### Locating a crystal of a given ionisation energy among films that contain phosphorus

Which of 9 films that contain phosphorus reaches an ionisation energy of 5.163 eV within 0.040 eV? We answer this by calculating each candidate in turn with rSCAN in GPAW. Before these calculations, we relax the crystal structures with PBEsol.

Each candidate already has a calculated band gap, shown in the table.

```
candidate,crystal structure,film,band gap (eV)
Al4AsP3(010),Cm,3.9 Å,2.46
GaAlP2(100),Pmn2_1,5.8 Å,1.41
GaInP2(11-20),R3m,8.0 Å,1.58
GaP(10-10),–,"10 Å, P at the surface",1.67
Ga4Sb2AsP(010),Cm,8.3 Å,1.05
BP(10-10),wurtzite,13.8 Å,0.63
Al2GaAsP2(010),Imm2,17.6 Å,1.26
AlP(110),zinc blende,11.6 Å,1.56
AlGa2AsP2(11-20),P3m1,7.8 Å,1.46
```

The choice follows a trend in earlier results for films that contain phosphorus: a larger band gap usually comes with a higher ionisation energy. The first candidate is GaAlP2(100), and its ionisation energy comes out as 5.995 eV. Since the value lies above the target, we choose a smaller band gap and calculate BP(10-10) (0.63 eV), which gives 5.140 eV. That matches the target of 5.163 eV, and the search stops after two runs.